# Effect of biaxial strain in the (0001) plane on the Fermi velocity of Ru (hcp), with a target value in view

The aim is to find the biaxial strain in the (0001) plane at which Ru (hcp) has a Fermi velocity of 6.526 ×10⁵ m/s, to within 0.020 ×10⁵ m/s. I use PBEsol in Quantum ESPRESSO. Runs are available at 0, +1, +2 and +3 % and at no other settings.

I start at 0 % and obtain 6.645 ×10⁵ m/s. My first run used the setting at one end of the range, and its result came out too high. That leaves only settings on one side, so I ran +2 % next, which gives 6.415 ×10⁵ m/s.

Fitting a straight line to the last two runs, I expect the target near +1.0 %. The run at +1 %, the nearest option, gives 6.528 ×10⁵ m/s. The value is close enough to 6.526 ×10⁵ m/s, so I end the search after three runs.